The target is a mean nearest-neighbour distance of 2.452 Å for AlCoCuRu (P4mm), with an accepted deviation of 0.004 Å. The required shear strain between [001] and [110] is found from a series of PBEsol calculations in VASP 6.6.1. Runs are restricted to the settings 0, +2.25, +4.5 and +6.75 %.

At 0 %, a value of 2.476 Å is obtained in the first run. With the first run made at a limit of the range and its value too high, settings on only one side are left for consideration. +2.25 % is selected next. The result is 2.449 Å. With this result inside the tolerance, the search is complete after two runs. If the results are interpolated, a value of exactly 2.452 Å corresponds to a setting of about +2.00 %.